Locating a prescribed formation energy within crystals that contain vanadium

Target: a formation energy of -1.2413 eV/atom, within 0.0300 eV/atom. Candidates: 15 crystals that contain vanadium. Method: PBE+D3(BJ) in GPAW, one candidate per run. Known beforehand for all candidates is the mean atomic mass, given here:

```
candidate    structure  mean atomic mass (u)
VSnS4            P-6m2                  49.6
VBiTe2Se2         P2/m                 112.2
Ta3VS8            P3m1                  70.9
ZrV2Se5S          P3m1                  68.9
ZrVS4            P-3m1                  45.1
Nb2VWS8           P3m1                  56.4
VMoTeS3           P3m1                  61.8
VWTe2SeS          P3m1                 100.2
Hf3V2Te2Se8       P3m1                 101.6
VPtSe2S2          P3m1                  78.0
ScVTe10           Amm2                 114.3
VSbSe4           P-6m2                  81.4
NbVTeS3           P3m1                  61.3
ZrHfVTe6            Cm                 120.7
V2SeS3           P-3m1                  46.2
```

For crystals that contain vanadium, earlier results link a higher mean atomic mass to a higher formation energy in most cases. Candidates are chosen with this in mind.

Run 1: Nb2VWS8, with a formation energy of -1.0659 eV/atom. Since the value is above the target, the search moves to a lower mean atomic mass. ZrVS4, at 45.1 u, yields -1.2534 eV/atom. This crystal is the one sought, and the search stops after two runs.